**The ionisation energy of films with (10-10) faces that contain antimony: picking a crystal that meets a target**

Let us find, among 8 films with (10-10) faces that contain antimony, one whose ionisation energy is 4.92 eV within 0.03 eV. We calculate the candidates one by one with PBE in VASP. From earlier calculations we already know the mean nearest-neighbour distance of every candidate:

| candidate | crystal structure | film | mean nearest-neighbour distance (Å) |
|---|---|---|---|
| GaSb(10-10) | wurtzite | 3.8 Å | 2.6614 |
| Al3Ga2InSb6(10-10) | P31m | 20.0 Å | 2.6947 |
| Na3Sb(10-10) | P6_3/mmc | 4.6 Å | 2.8692 |
| LiZnSb(10-10) | P6_3mc | 15.5 Å | 2.6748 |
| Al3Ga3Sb3As2P(10-10) | P31m | 6.3 Å | 2.4985 |
| In2SbAs(10-10) | – | 8 Å, Sb at the surface | 2.7080 |
| InSb(10-10) | wurtzite | 12.2 Å | 2.8440 |
| AlSb(10-10) | wurtzite | 7.6 Å | 2.6543 |

For films with (10-10) faces that contain antimony, earlier results show the mean nearest-neighbour distance and the ionisation energy mostly moving in opposite directions, so a larger mean nearest-neighbour distance suggests a lower ionisation energy. That guides our choice. Starting with In2SbAs(10-10), we get 4.25 eV. Since the result is too low, AlSb(10-10) comes next. Its mean nearest-neighbour distance of 2.6543 Å is smaller. The calculation gives 4.91 eV. The result is close enough, so the search can stop here with this crystal.